### Search among crystals that contain lanthanum for a target longitudinal speed of sound

The task is to find which of 10 crystals that contain lanthanum has a longitudinal speed of sound of 7.05 km/s, within 0.20 km/s. The longitudinal speed of sound is calculated for one candidate at a time, with PBE in VASP.

Earlier calculations give the volume per atom for every candidate. They are listed below.

| candidate | structure | volume per atom (Å³) |
|---|---|---|
| NaLaBiI | P4/mmm | 36.24 |
| NaLaAsI | P4/mmm | 31.64 |
| NaLaPI | P4/mmm | 30.37 |
| LaO | rock salt | 17.17 |
| Cs2LaAgCl6 | Fm-3m | 34.06 |
| KLaZr2O6 | P4/mmm | 14.36 |
| NaLaSbI | P4/mmm | 35.07 |
| NaLaTi2O6 | Fm-3m | 11.86 |
| LaScO3 | P2_1/m | 16.24 |
| LaHS | P4/nmm | 18.15 |

Within crystals that contain lanthanum, the longitudinal speed of sound is mostly lower where the volume per atom is larger. This rule from earlier results directs the search.

The search starts with NaLaSbI. The result is 3.45 km/s. This result is too low. A crystal with a smaller volume per atom is therefore next. This is KLaZr2O6, with a volume per atom of 14.36 Å³. It gives 7.10 km/s. The result matches the target of 7.05 km/s within the tolerance. The search ends with this crystal.